Finding the biaxial strain in the (0001) plane that gives TiSnSe4 (P3m1) a desired volume per atom

To find out which biaxial strain in the (0001) plane gives TiSnSe4 (P3m1) a volume per atom of 22.78 Å³, within 0.03 Å³, we carry out a series of LDA calculations in CP2K. Calculations are available only at the following settings: -1, 0, +1 and +2 %.

At -1 %, the first run gives 22.61 Å³.
The value so far is too low. Since stretching a crystal usually gives it more volume, the next setting to try is +1 %, which gives 22.94 Å³.
The last two runs, joined by a straight line, suggest about 0.0 %. We therefore try 0 %, the nearest available setting, which gives 22.80 Å³.
That is close enough to the target of 22.78 Å³, and the search stops.